Task: among 15 crystals that contain ruthenium, find one with a volume per atom of 15.37 Å³, within 0.10 Å³. Each candidate is calculated in turn with PBEsol in VASP 6.6.1. The candidates and their known mean atomic mass are listed here.

```
candidate    structure  mean atomic mass (u)
Co3Ru2Si10        R-3m                  44.0
Ag3Ru7           P-6m2                 103.1
Ba2RuSnO6       P4/mmm                  59.0
TiCuRu2            R3m                  78.4
Ta2RuOs           Imm2                 163.3
Sc3TiRu4         Im-3m                  73.4
Ni3RuSiGe3          Pm                  65.4
PtRu            P4/nmm                 148.1
CoRu2            P-3m1                  87.0
LaRu3SiSb        P-6m2                  98.7
IrRu3       Cu3Au type                 123.9
ZrRuPb2O6          R3m                  70.3
Ru3Ge         P6_3/mmc                  94.0
RuAsN           Pmn2_1                  63.3
Co3IrRu           I4mm                  94.0
```

We choose by mean atomic mass. For crystals that contain ruthenium, a higher mean atomic mass has mostly gone with a larger volume per atom.

The calculation for Ba2RuSnO6 comes first. It gives a volume per atom of 13.40 Å³. The result is below the target. We pick a crystal with a higher mean atomic mass. This is LaRu3SiSb, at 98.7 u. It gives 18.06 Å³. Draw a straight line through the last two results. It meets the target at a mean atomic mass of about 75.8 u. So we try Sc3TiRu4, whose mean atomic mass is 73.4 u. It gives 15.39 Å³. The result meets 15.37 Å³. This is the crystal we sought, found after three runs.